Among 12 crystals that contain oxygen, one with a minimum direct gap of 1.4 eV within 0.2 eV is sought. Candidates are calculated one after the other with BLYP using Quantum ESPRESSO 7.5. The calculations were performed on crystal structures that had first been relaxed with PBE. Each candidate is listed below together with its mean atomic mass, which is already known.

```
candidate  structure  mean atomic mass (u)
La2ScInO6         R3                  53.4
Na2TaNbO6     P4/mmm                  41.6
ZrTiPb2O6       Pmm2                  64.9
Sr2TiSnO6     P4/mmm                  43.8
ScAl2InO6         R3                  31.0
MgZn2O3         P3m1                  33.8
YAlO3           R-3c                  32.8
BiVO4       I4_1/amd                  54.0
Rb2O            R-3m                  62.3
TiGeO4         F-43m                  30.7
CaBi2O4         Cmcm                  74.6
SiO2             R32                  20.0
```

The choice of candidates draws on earlier results for crystals that contain oxygen, which indicate that a higher mean atomic mass mostly goes together with a smaller minimum direct gap. For BiVO4, the first crystal considered, the minimum direct gap comes out as 2.7 eV. The result is above the target, which points to a crystal with a higher mean atomic mass. For ZrTiPb2O6, with a mean atomic mass of 64.9 u, the value obtained is 2.5 eV. This value is too high, so a crystal with a higher mean atomic mass is considered next: CaBi2O4, whose mean atomic mass is 74.6 u. It gives 1.6 eV. With this result, the crystal sought has been found, the target of 1.4 eV having been met after three runs.